Selecting from single layers by in-plane Young's modulus

This section searches 10 single layers for an in-plane Young's modulus of 74.75 N/m, with a tolerance of 2.00 N/m. We compute the in-plane Young's modulus of one candidate after another with PET-OMAD-S in UPET 0.3.1.

For each candidate, the mean nearest-neighbour distance is already known from previous calculations. The table collects these values.

```
candidate  mean nearest-neighbour distance (Å)
PbPTe3                                  2.5987
Sn2BrN                                  2.3705
Hf3SeS5                                 2.5369
GeSnTe2                                 2.8054
In2TeSe                                 2.7340
BAs                                     1.9462
Si7C                                    2.0117
GeSnS2                                  2.4586
In2SeS                                  2.5831
GeSnSe2                                 2.6002
```

The choice of the next candidate follows a trend seen in earlier results for single layers: a larger mean nearest-neighbour distance mostly comes with a lower in-plane Young's modulus.

The first candidate is In2TeSe, and its in-plane Young's modulus comes out as 41.02 N/m. This result is too low, so we turn to a crystal with a smaller mean nearest-neighbour distance: GeSnS2, whose mean nearest-neighbour distance is 2.4586 Å. It gives 29.69 N/m. Contrary to the rule of thumb, GeSnS2 takes us further from the target. The mean nearest-neighbour distance alone does not decide the outcome, and the search goes on. We are below the target and move to Si7C, whose mean nearest-neighbour distance of 2.0117 Å is smaller. This gives 76.05 N/m. The result meets the target of 74.75 N/m, so this crystal is the one sought.